At which biaxial strain in the (0001) plane does the volume per atom of Al3InN4 (P3m1) reach 11.49 Å³, within 0.03 Å³? We answer this with PET-MAD-S 1.6 calculations in UPET 0.3.1. The choice of settings is limited to -2, -1, 0, +1 and +2 %.

The first run, at 0 %, gives 11.65 Å³.
So far the result is too high. We know that stretching a crystal usually gives it more volume. This points to -1 % as the next setting, which gives 11.48 Å³.
This meets the target of 11.49 Å³ within the tolerance, and the search stops.